# Searching over the pressure to reach a target density for ZnSe (zinc blende)

Our goal was a density of 5.508 g/cm³, within 0.008 g/cm³, for ZnSe (zinc blende). The question was which pressure gave this, and we found out by calculation with AM05 in Quantum ESPRESSO. We could only run calculations at 0, 0.5, 1, 1.5 and 2 GPa, so we limited the search to these settings.

At 0.5 GPa, the first calculation gave 5.393 g/cm³.
We were too low at this stage. Since pressure raises the density, we moved to 1.5 GPa, on the side that should correct this. That run gave 5.471 g/cm³.
We drew a straight line through the last two results. It crossed the target at about 1.97 GPa, so we ran the nearest available setting, 2 GPa, and got 5.509 g/cm³.
This was within the tolerance, so the search stopped here.